**Which of the crystals of space group Cm has the wanted formation energy?**

Which of 12 crystals of space group Cm has a formation energy of -0.8417 eV/atom, within 0.1000 eV/atom? To answer this, we calculate the formation energy with PBE in SIESTA, one candidate at a time. The table below lists the volume per atom of each candidate, taken from earlier calculations.

```
candidate   volume per atom (Å³)
TaAl2SbO8                  12.31
Mg2SeS                     25.45
Ta4AsP3                    16.36
ScInO3                     13.06
Zr4Se3S5                   24.74
Ti3Ge3SnC                  17.19
Mg2HfGeO6                  11.52
Ta5NbN6                    11.59
AlB5Sb6                    20.54
Cd2FeAgTe4                 33.37
Zn6SnTe6Se                 29.16
MgZn3CdO5                  13.17
```

Earlier results for crystals of space group Cm show that those with a larger volume per atom mostly have a higher formation energy, and this guides the choice of candidates. First we calculate MgZn3CdO5 and obtain -1.6303 eV/atom. As the value falls short of the target, a crystal with a larger volume per atom is chosen next. This is AlB5Sb6, at 20.54 Å³, and the result is 0.3609 eV/atom. A straight line through the last two results puts the target at a volume per atom of about 16.09 Å³. Of the remaining candidates, Ta4AsP3 comes nearest, with 16.36 Å³, and gives -0.8301 eV/atom. With this result the search ends: this crystal is the one that was looked for.